# RbI (rock salt): finding the biaxial strain in the (110) plane that gives the wanted mean nearest-neighbour distance

The task: find the biaxial strain in the (110) plane at which RbI (rock salt) has a mean nearest-neighbour distance of 3.7287 Å, within 0.0004 Å. We use MACE-MPA-0 in MACE for each run. Pick from -0.5, 0, +0.5 and +1 %. Those are the only settings we can run.

First run: at 0 %, we get 3.7267 Å.

With the value too low, we look to what we know: stretching a crystal usually moves its atoms apart. This points to +1 %, which gives 3.7286 Å.

Good, that is within the tolerance. No more runs are needed.